Among 12 crystals that contain scandium, the search looks for one with an effective hole mass of 1.975 mₑ (within 0.070 mₑ). Each candidate is calculated separately with WC in FLEUR. The geometries were not relaxed with the method used for the values here, but with PBEsol. Listed below is the band gap for each candidate, known from calculations carried out earlier.

```json
[
  {"candidate": "YSc2InN4", "structure": "R-3m", "band gap (eV)": 0.7},
  {"candidate": "YSc2InN4", "structure": "P2/m", "band gap (eV)": 0.7},
  {"candidate": "YScAl2N4", "structure": "P4/mmm", "band gap (eV)": 0.4},
  {"candidate": "Sc4GaN5", "structure": "I4/m", "band gap (eV)": 0.5},
  {"candidate": "La2YScO6", "structure": "P3m1", "band gap (eV)": 3.2},
  {"candidate": "ScGaInN3", "structure": "Imm2", "band gap (eV)": 1.1},
  {"candidate": "YSc2Al2N5", "structure": "R-3m", "band gap (eV)": 0.4},
  {"candidate": "Sc2AlGaN4", "structure": "Pmmm", "band gap (eV)": 0.5},
  {"candidate": "ScAlN2", "structure": "P-4m2", "band gap (eV)": 2.1},
  {"candidate": "Sc2AlN3", "structure": "Imm2", "band gap (eV)": 2.3},
  {"candidate": "ScGaInN3", "structure": "P3m1", "band gap (eV)": 1.5},
  {"candidate": "Sc3Ga2N5", "structure": "R-3m", "band gap (eV)": 0.9}
]
```

Among crystals that contain scandium, earlier results suggest that a larger band gap mostly goes with a larger effective hole mass. The search uses this to choose the next candidate.

For the first candidate, Sc2AlGaN4, the calculation gives 0.290 mₑ. To bring the result up, the search picks a crystal with a larger band gap: Sc2AlN3 (2.3 eV). It gives 1.913 mₑ. It matches the target of 1.975 mₑ, so the search ends here.